**Selecting among crystals of space group P-62m by density**

Here the aim is to find, among 10 crystals of space group P-62m, one with a density of 4.0 g/cm³, within 0.3 g/cm³. The calculations use PBEsol in Quantum ESPRESSO and cover one candidate at a time. For each candidate, the known mean atomic mass is listed below.

| candidate | mean atomic mass (u) |
|---|---|
| Pt2Ge | 154.26 |
| Co5Cu | 59.70 |
| Ni2Ge | 63.34 |
| Pd2Ge | 95.16 |
| BaLiP | 58.41 |
| KTe | 83.35 |
| Mn2NiAuSb2 | 101.51 |
| TiWGe | 101.45 |
| Mg2SnF6 | 31.26 |
| V3Au2TeS6 | 72.23 |

Earlier results for crystals of space group P-62m show that those with a higher mean atomic mass mostly have a higher density. This guides the choice.

The search begins with Ni2Ge, which gives 9.1 g/cm³.

The result is too high. The next candidate is Mg2SnF6, with a lower mean atomic mass of 31.26 u. It gives 3.8 g/cm³.

This is the crystal that was looked for. The search ends here.